### Finding the biaxial strain in the (0001) plane that gives InGaZnO4 (R3m) a target density

Which biaxial strain in the (0001) plane gives InGaZnO4 (R3m) a density of 6.532 g/cm³, within 0.020 g/cm³? We address this with PBEsol calculations in VASP. Calculations are available only at -2.4, -1.2, 0, +1.2 and +2.4 %.

The initial setting is −1.2 %. It yields 6.440 g/cm³. The result to date is too low. The next step follows from the fact that stretching a crystal usually lowers its density. Setting −2.4 % gives 6.526 g/cm³. The target, 6.532 g/cm³, is thus met within the tolerance. In total the search took two runs.